Calculations with VASP 6.6.1 at the G0W0@r2SCAN level were carried out candidate by candidate to find which of 13 crystals of space group R3m has a minimum direct gap of 1.5 eV within 0.1 eV. The geometries were taken from earlier relaxations performed with r2SCAN. The mean atomic mass of each candidate, which was already known, is listed in the following table.

\begin{tabular}{lr}
\hline
candidate & mean atomic mass (u) \\
\hline
Mg2Cd2TeS3 & 62.15 \\
In4AsP3 & 78.39 \\
B4AsP3 & 26.39 \\
B5As4P & 38.47 \\
Ga4AsP3 & 55.84 \\
AlGaIn2P4 & 56.28 \\
Al4AsP3 & 34.47 \\
K2TaNbO6 & 44.80 \\
GaInCdO4 & 51.56 \\
Al7Sb2As2P3 & 48.23 \\
Sc2GaIn2N5 & 45.93 \\
Ga5SbAsP3 & 63.82 \\
ZnS & 48.72 \\
\hline
\end{tabular}

Earlier results for crystals of space group R3m show that those with a higher mean atomic mass mostly have a smaller minimum direct gap. This guides the choice among the candidates. A first calculation for Al4AsP3 gives 3.1 eV. Being too high, this led us to a candidate with a higher mean atomic mass, namely Ga4AsP3 (55.84 u), for which the calculation gives 2.2 eV. On a linear estimate from the two most recent results, the target corresponds to a mean atomic mass near 72.46 u. The closest remaining candidate is In4AsP3, at 78.39 u. Its result is 1.0 eV. A linear estimate from the last two results places the target near a mean atomic mass of 68.99 u. The closest remaining candidate is Ga5SbAsP3, with 63.82 u. It gives 0.8 eV. The value for Ga5SbAsP3 departs further from the target, against the expected trend, so the mean atomic mass is evidently not the only factor. Being too low, this led us to a candidate with a lower mean atomic mass, namely AlGaIn2P4 (56.28 u), for which the calculation gives 1.9 eV. On a linear estimate, the target should be met at a mean atomic mass near 59.02 u. Mg2Cd2TeS3, with a mean atomic mass of 62.15 u, is the nearest of the remaining crystals and gives 1.5 eV. Since this lies within the tolerance, this crystal is the one that was looked for, and six runs were needed in all.